Control of minimum direct gap in As2H2C9S2Cl2 (P-1) by strain along [001] under uniaxial stress

At which strain along [001] under uniaxial stress does the minimum direct gap of As2H2C9S2Cl2 (P-1) come to 1.606 eV, within 0.005 eV? Calculations with HSE06+D3(BJ), performed in the unnamed plane-wave code, are used to answer this. All crystal structures had been relaxed with r2SCAN+D3(BJ) before the present calculations were made. Calculations are available only at the following settings: -3, -1.5, 0, +1.5 and +3 %.

The first run, at 0 %, gives 1.562 eV.

The result lies below the target. To establish the direction, a second run is carried out at -1.5 %, which yields 1.523 eV.

A linear estimate from the last two runs places the target near +1.7 %. The run is therefore made at +1.5 %, the closest available setting, and gives 1.595 eV.

The last step went in the right direction but not far enough. The next run, at +3 %, gives 1.607 eV.

This satisfies the tolerance, and the search is concluded.

If interpolated between the runs, exactly 1.606 eV would correspond to approximately +2.88 %.